The question is this. At which pressure does the lattice parameter a of HfNb5CN5 (P3m1) reach 3.1135 Å, within 0.0030 Å? Calculations with r2SCAN in VASP 6.6.1 will answer it. The choice of setting is limited. A run can be made at 0, 4, 8 and 12 GPa only.

We begin at 0 GPa. The result is 3.1588 Å.

The current value is too high. We recall that pressure usually shortens the lattice parameters. This points to 8 GPa as the next setting, and the calculation gives 3.1200 Å.

The last step went the right way, but not far enough. The next run is at 12 GPa, further on. It gives 3.1073 Å.

No available setting meets the target. The results for 8 GPa and 12 GPa enclose 3.1135 Å, yet both fall outside the tolerance. Of these, 12 GPa comes nearest, with 3.1073 Å. Linear interpolation places the target at about 10.0 GPa.